Here is a search problem. Which of these 10 crystals that contain arsenic has a maximum atomic spin moment of 2.6 μB to within 0.1 μB? We answer it with the unnamed code at the PBE level, one candidate after another.

The table below lists the density of states at the Fermi level of each candidate, known from earlier calculations.

| candidate | structure | DOS at the Fermi level (states/eV per atom) |
|---|---|---|
| RbBaFe4As4 | Cmmm | 0.9 |
| RbKFe4As4 | Cmmm | 0.9 |
| Mn3Ru3AsP2 | P-62m | 0.5 |
| CsRbFe4As4 | Cmmm | 0.9 |
| Mn3Cu3AsP2 | P-62m | 0.6 |
| Mn3Co3AsP2 | P-62m | 0.5 |
| BaMnPbAs | Imm2 | 0.5 |
| Mn3Co3SbAsP | P-6 | 0.6 |
| Mn3Pd3AsP2 | P-62m | 0.5 |
| Mn3Ni3AsP2 | P-62m | 0.8 |

For crystals that contain arsenic, earlier results show the density of states at the Fermi level and the maximum atomic spin moment mostly moving in opposite directions, so a higher density of states at the Fermi level suggests a smaller maximum atomic spin moment. That guides our choice.

First up is Mn3Ru3AsP2, with a result of 3.4 μB.

Too high a result points to a higher density of states at the Fermi level, and Mn3Cu3AsP2, at 0.6 states/eV per atom, is calculated next, yielding 3.0 μB.

Since the result exceeds the target, the next candidate has a higher density of states at the Fermi level. This is Mn3Ni3AsP2 (0.8 states/eV per atom), which gives 2.6 μB.

This is within the tolerance. The answer is Mn3Ni3AsP2, with 2.6 μB, found after three runs.